The aim is to find the biaxial strain in the (0001) plane at which the mean nearest-neighbour distance of K2BrCl (R-3m) reaches 3.191 Å, within 0.001 Å. Calculations with PBEsol in VASP 6.6.1 are used to answer this. Calculations are available only at the settings 0, +0.75, +1.5 and +2.25 %.

The first run, at 0 %, gives 3.176 Å. The value so far is too low. Since stretching a crystal usually moves its atoms apart, the next run used +0.75 %, which gave 3.183 Å.

The last two results, joined by a straight line, point to about +1.61 %. Since the nearest available setting is +1.5 %, the next run is made there. It gives 3.191 Å. This meets the target of 3.191 Å within the tolerance, and the search concludes after three runs.